Among 9 erbium-doped crystals, is there one whose maximum gap near the Fermi level comes to 4.7 eV, within 0.1 eV? The maximum gap near the Fermi level of each candidate is worked out in turn, using PBEsol in the unnamed plane-wave code.

The distance to the site's neighbours of every candidate is known from earlier calculations and is listed here.

| candidate | crystal structure | defect | mean distance to neighbours (Å) |
|---|---|---|---|
| CaF2 | fluorite | Er-doped, cell of 24 atoms | 2.3763 |
| LaAlO3 | R-3c | Er-doped, cell of 40 atoms | 2.6354 |
| Al2O3 | Pbcn | Er-doped, cell of 40 atoms | 2.1988 |
| ZnSnP2 | I-42d | Er-doped, cell of 32 atoms | 2.6661 |
| HfO2 | P4_2/nmc | Er-doped, cell of 24 atoms | 2.2193 |
| SiO2 | P3_221 | Er-doped, cell of 27 atoms | 2.0432 |
| La2O3 | P-3m1 | Er-doped, cell of 45 atoms | 2.4160 |
| PbTe | rock salt | Er-doped, cell of 32 atoms | 3.1558 |
| BaTiO3 | Amm2 | Er-doped, cell of 40 atoms | 2.1283 |

The choice is guided by what earlier results show for erbium-doped crystals: those with a larger distance to the site's neighbours mostly have a smaller maximum gap near the Fermi level.

First up is Er-doped CaF2: its maximum gap near the Fermi level comes out at 1.1 eV.

Since the value is below the target, a crystal with a smaller distance to the site's neighbours comes next. Er-doped BaTiO3, whose distance to the site's neighbours is 2.1283 Å, yields 1.9 eV.

That is too low, so the next candidate should have a smaller distance to the site's neighbours: Er-doped SiO2, with 2.0432 Å. It gives 4.7 eV.

With that result, the search has found its crystal, after three runs.